Calculations with GLLB-SC, carried out in GPAW 26.7.0, are used to find the pressure at which HgPbSeS (R3m) has a minimum direct gap of 1.32 eV, to within 0.01 eV. The crystal structures had previously been relaxed with rev-vdW-DF2. At settings other than 0, 1, 2 and 3 GPa, no runs could be done.

A first run is made at 0 GPa. It gives 1.29 eV.

At the outermost setting the first result falls short of the target. The remaining candidates all lie on one side of it, so 1 GPa follows, with the result 1.32 eV. The deviation from the target is now within the tolerance, and the search is concluded.